We search for the biaxial strain in the (11-20) plane at which the mean nearest-neighbour distance of SiC (wurtzite) reaches 1.8763 Å within 0.0020 Å, using MACE-MPA-0 calculations in MACE. The available settings are limited to -2, -1, 0, +1 and +2 %.

A first run at 0 % gives a value of 1.9012 Å. We know that stretching a crystal usually moves its atoms apart. As the present value is too high, the search continues with -2 % and obtains 1.8776 Å. The result meets the target of 1.8763 Å within the tolerance, so the search stops after two runs.